**Looking through crystals of three elements for the right minimum direct gap**

The aim here is to find, among 11 crystals of three elements, one with a minimum direct gap of 0.61 eV to within 0.10 eV. Each candidate gets its own LDA calculation in Quantum ESPRESSO, one after the other. Before these calculations, we relaxed all structures with PBEsol. Here is the mean atomic mass of each candidate, which we already know:

```
candidate         mean atomic mass (u)
KAlO2 (Fd-3m)                     24.5
WTeO6 (P2_1/c)                    50.9
PdPtSe4 (P2_1/c)                 102.9
YTaO4 (P2/c)                      55.6
Zn2TeS (R3m)                      72.6
Al5GaP6 (Cm)                      32.5
Ba2ZrS4 (I4/mmm)                  70.6
Au3SbS3 (R3c)                    115.5
Ti3SiO8 (C2/m)                    25.0
La2Zr2O7 (Fd-3m)                  52.0
Al3InO6 (R3)                      29.2
```

For crystals of three elements, past results suggest that a smaller minimum direct gap usually comes with a higher mean atomic mass. We pick candidates with that in mind.

The first candidate is Zn2TeS, and it gives 0.17 eV. That is too low, so we moved to a crystal with a lower mean atomic mass: YTaO4, at 55.6 u. It gives 4.35 eV. Drawing a straight line through the two latest results, the target should sit at a mean atomic mass of roughly 70.8 u. Among those left, Ba2ZrS4 is nearest at 70.6 u. Its result is 0.57 eV. That matches the target of 0.61 eV, so this crystal is our answer and the search is done.